**Volume per atom of Hf (hcp) as a function of biaxial strain in the plane normal to [001]**

Calculations with PBE in the unnamed plane-wave code were run to find the biaxial strain in the plane normal to [001] that brings the volume per atom of Hf (hcp) to 22.41 Å³, within 0.02 Å³. For this search, the permitted settings are -2.42, -0.85, -0.68, -0.65, -0.48, 0 and +0.51 % and no others.

The search begins at 0 %, which gives 22.55 Å³. It is known that stretching a crystal usually gives it more volume. As the current value is too high, the next setting is −0.48 %, and it gives 22.41 Å³. That is close enough to 22.41 Å³, so the search stops after two runs.